Using r2SCAN in VASP, I calculate the ionisation energy of 12 films with (100) faces one by one until one comes to 4.269 eV, within 0.080 eV.

Earlier calculations give the band gap for each candidate, as listed here.

| candidate | crystal structure | film | band gap (eV) |
|---|---|---|---|
| Cd3SeS2(100) | Imm2 | 10.4 Å | 1.9 |
| SrCaTi2O6(100) | I-42m | 8.1 Å | 2.8 |
| KAuS(100) | Cmcm | 12.5 Å | 2.4 |
| Mg5Te3Se2(100) | C2/m | 13.7 Å | 1.8 |
| CdAg2SiS4(100) | I-42m | 8.3 Å | 0.5 |
| GaAlAs2(100) | Pmn2_1 | 6.0 Å | 0.6 |
| RbKS3(100) | Cmc2_1 | 7.4 Å | 2.0 |
| HfSiO4(100) | P-42_1m | 4.5 Å | 5.6 |
| Zn2CdS3(100) | Cmc2_1 | 11.9 Å | 2.7 |
| Mg4HgTe5(100) | I-4 | 10.2 Å | 2.0 |
| SiGe(100) | Iba2 | 10.2 Å, H-capped | 0.4 |
| Zn5TeS4(100) | I-4m2 | 5.9 Å | 1.8 |

I choose the candidates using a trend from earlier results: among films with (100) faces, the ionisation energy is mostly higher where the band gap is larger.

The first candidate is SrCaTi2O6(100), and its ionisation energy comes out as 6.405 eV. This is too high, so I take a crystal with a smaller band gap next: SiGe(100), whose band gap is 0.4 eV. It gives 4.299 eV. This is the crystal I was after, which ends the search.